At which biaxial strain in the (001) plane does the mean nearest-neighbour distance of CoNiCu2 (P4mm) reach 2.385 Å, within 0.003 Å? Calculations with LDA in the unnamed code answer this question. For this search, the permitted settings are -3.6, -2.4, -1.2 and 0 % and no others.

At 0 %, the first run gives 2.413 Å.

So far the value is too high. Since stretching a crystal usually moves its atoms apart, the next setting lies on the side that corrects this, and -1.2 % gives 2.400 Å.

From a linear estimate through the last two runs, the target lies at about -2.6 %. The closest setting, -2.4 %, gives 2.387 Å.

That is close enough to 2.385 Å, so the search stops after three runs.